Selection of crystals that contain tantalum by mean nearest-neighbour distance

The aim is to identify, among 11 crystals that contain tantalum, a crystal with a mean nearest-neighbour distance within 0.0200 Å of 2.1752 Å. The mean nearest-neighbour distance is obtained with PBEsol in VASP 6.6.1 for a single candidate at a time. The candidates, together with their known mean atomic mass, are as follows:

```
candidate  structure  mean atomic mass (u)
TaWSiC          C2/m                 101.2
TaNbV2O10         P4                  38.3
Ta4WMoC6        P3m1                  89.6
TaNb4As5        C2/m                  92.7
Ta3Nb4WC4       P3m1                  95.5
Ta2WCN2           Pm                  97.6
TaAgN2          R-3m                  79.2
ScTaO4          Cmmm                  48.3
Ta6NiGe2       P-62m                 143.3
Ta2NbV3N6        P-6                  57.6
TaSi2Ge2C       P3m1                  65.7
```

The choice follows a trend seen in earlier results for crystals that contain tantalum, in which a higher mean atomic mass mostly goes with a larger mean nearest-neighbour distance.

The search begins with ScTaO4. Its mean nearest-neighbour distance is calculated to be 1.9970 Å. This is too low, so a crystal with a higher mean atomic mass is taken next: TaSi2Ge2C, whose mean atomic mass is 65.7 u. It gives 2.1867 Å. Its value lies within the tolerance, and this crystal is accordingly the one that was sought. The search required two runs.